Sought: the share of La replaced by Y at which LaCuO2 (R-3m) has a density of 5.251 g/cm³, within 0.020 g/cm³. Calculations with PBEsol in VASP. Of all settings, only 0, 33.3, 66.7 and 100 % can be used for runs.

At 100 % the value is 5.082 g/cm³.

33.3 % is tried next, as the first run, made at the outermost setting, came out too low and left settings on one side only. Result: 5.387 g/cm³.

The last two runs, joined by a straight line, put the target near 63 %. At 66.7 %, the closest setting available: 5.248 g/cm³.

That matches 5.251 g/cm³ within tolerance, and the search stops here, after three runs.